## Finding the biaxial strain in the (10-10) plane that gives AlSb (wurtzite) a wanted volume per atom

Question: at what biaxial strain in the (10-10) plane is the volume per atom of AlSb (wurtzite) equal to 29.499 Å³, within 0.090 Å³? Method: PBE calculations with CP2K. The choice is limited to -2, -1, 0, +1 and +2 %, the only settings at which runs can be made.

The search begins at 0 %, which gives 30.298 Å³. Because stretching a crystal usually gives it more volume, a value that is too high points to −2 %. That run gives 29.465 Å³. That is close enough to 29.499 Å³, so we stop. For exactly 29.499 Å³, interpolation between the runs gives about −1.92 %.